Among 10 crystals of space group R3 that contain oxygen, we want one with an elastic constant C11 of 181 GPa, accepting a deviation of up to 5 GPa. The candidates are run one by one with PET-OMat-S in UPET.

For each candidate, the volume per atom is known from previous calculations, as listed below.

```
candidate   volume per atom (Å³)
LaFe2BiO6                  12.70
ScAlFe2O6                  10.44
ScFe2RuO6                  11.02
YFeBi2O6                   14.48
LaSc2FeO6                  12.70
TiCuSn2O6                  12.66
Cr2BiAsO6                  12.62
TiMn2MoO6                  11.76
ScCrFeCoO6                 10.27
NaFeBi2O6                  14.06
```

A useful guide comes from earlier results for crystals of space group R3 that contain oxygen: where the volume per atom is larger, the elastic constant C11 is mostly lower.

We started with YFeBi2O6, which gives 167 GPa. The result is below the target, which points to a crystal with a smaller volume per atom. Next is LaFe2BiO6 (12.70 Å³), giving 247 GPa. The last two results define a straight line that reaches the target at a volume per atom of about 14.17 Å³. Among those left, NaFeBi2O6 is closest (14.06 Å³), and its result is 181 GPa. With this value inside the tolerance, the search is complete and this crystal is the answer.